The aim was to find the strain along [001] under uniaxial stress that brings the mean nearest-neighbour distance of AlGaIn2Sb2As2 (Cm) to 2.5686 Å, within 0.0006 Å. The calculations used PBEsol in CP2K. Runs can be performed at -1.6, -0.8, 0, +0.8 and +1.6 %, and at no other setting.

At +0.8 %, the first calculation gave 2.5772 Å. So far the result is too high. It is known that stretching a crystal usually moves its atoms apart. The search therefore moves to −0.8 %. There the value is 2.5703 Å.

Since the last step moved toward the target without reaching it, we went on to −1.6 %. This gave 2.5672 Å. No available setting meets the tolerance. The results for −1.6 % and −0.8 %, two adjacent settings, lie on either side of 2.5686 Å. The better of these is −1.6 %, giving 2.5672 Å. Interpolating linearly between them, the target would be reached at about −1.24 %.